We look for the thickness of a film with (100) faces that brings the work function of VO2 (P4_2/mnm) to 6.07 eV, within 0.01 eV, using LDA calculations in CP2K. We can compute the crystal only at 4.5, 6.8, 9.1 and 11.3 Å.

A first calculation at 4.5 Å yields 5.68 eV. The search starts at an extreme setting, and the value there is too low. That leaves only one direction to go. Setting 6.8 Å comes next and yields 5.93 eV. The change moved the result toward the target but not all the way. A run at 11.3 Å gives 6.07 eV. That is within the tolerance, so the search stops here.